This section determines the biaxial strain in the (001) plane for which Mg3BN3 (P4/mmm) has a lattice thermal conductivity at 300 K of 19 W/(m K), with a tolerance of 1 W/(m K). The calculations were done with Quantum ESPRESSO at the PBEsol level. Settings other than -3, -2, -1 and 0 % cannot be run.

Run 1 at -2 % gives 22 W/(m K). This is above the target. Since one run does not show which direction to take, a second run is made at -3 %. It gives 25 W/(m K). A linear estimate from the last two points puts the target near -1.0 %. The run at -1 %, the closest available setting, gives 19 W/(m K). The result is within the tolerance, so no further runs are needed. Total: three runs.